### A scan over the strain along [11-20] under uniaxial stress to reach a wanted minimum direct gap for ScAlMgO4 (R3m)

The question here is at which strain along [11-20] under uniaxial stress the minimum direct gap of ScAlMgO4 (R3m) reaches 4.259 eV, within 0.005 eV. We answer it with PBEsol calculations in VASP 6.6.1. Runs can be done at -1.6, -0.8, 0, +0.8 and +1.6 %, but not at any setting in between or beyond.

A first calculation at 0 % yields 4.291 eV. Since the result is too high and the direction is not yet known, we make a second run at +1.6 %. The result is 4.244 eV. A straight line through the last two runs reaches the target at about +1.09 %. The nearest available setting is +0.8 %, which gives 4.268 eV. The search ends without a match. The neighbouring settings +0.8 % and +1.6 % give results on either side of 4.259 eV, and neither falls within the tolerance. Closest is +0.8 %, at 4.268 eV. Drawing a straight line between them puts the target at roughly +1.10 %.